**The volume per atom of TiO2 (Pbcn) as a function of biaxial strain in the (010) plane**

At what biaxial strain in the (010) plane is the volume per atom of TiO2 (Pbcn) equal to 10.03 Å³, within 0.01 Å³? We settle this with PET-MAD-S 1.6+D3(BJ) calculations in UPET. Keep in mind that the runs are limited to -1, -0.5, 0, +0.5 and +1 %.

A first run at +0.5 % comes out at 10.18 Å³. We are too high at the moment. Recall that stretching a crystal usually gives it more volume. Following that, we try 0 % next, which gives 10.13 Å³. A linear estimate from the last two points puts the target near -1.00 %, so we run at -1 %, the closest setting, and get 10.03 Å³. This is within the tolerance, and no further runs are needed.